For CdS (zinc blende), we look for the strain along [111] under uniaxial stress that brings the band gap to 1.03 eV, to within 0.01 eV, using PBE+D4 calculations in CP2K 2026.2. For this, the options are 0, +1.2, +2.4 and +3.6 %, with nothing outside that list.

The first run, at 0 %, gives 1.10 eV. Run one used an extreme setting, and its value was too high. That leaves settings on one side only, and +2.4 % comes next, giving 1.03 eV. This is close enough to 1.03 eV, and the search ends.